### Finding the pressure that gives LiNiSO (R3m) the wanted Fermi velocity

The question for LiNiSO (R3m) is which pressure puts its Fermi velocity at 2.800 ×10⁵ m/s, allowing 0.020 ×10⁵ m/s either way. We find out with PBE calculations in SIESTA. Only the settings 0, 4, 8 and 16 GPa were available for the calculations.

The search begins at 16 GPa, with a result of 2.988 ×10⁵ m/s. Because the starting setting was already at the edge of the range, a result that is too high leaves the search with only one direction to move in. Trying 8 GPa next gives 2.807 ×10⁵ m/s. Since the result now agrees with the target within the tolerance, no further runs are needed.